I want to know at which biaxial strain in the (001) plane the strain normal to the plane of CrWN2 (Pmm2) comes to 1.1 %, within 0.1 %. To find out, I run MACE-MPA-0 calculations in MACE. I can only run the calculation at the following settings: -1.6, -0.8, +0.8 and +1.6 %.

I begin at +0.8 %, which gives −0.4 %. My result is too low at this point. Since a crystal that is stretched in a plane usually gets thinner across it, the next setting should be −0.8 %. It gives 0.5 %. From the last two runs, a straight line suggests about −1.87 %. I take −1.6 %, the nearest available setting, which gives 1.1 %. This is within the tolerance, so the search ends here.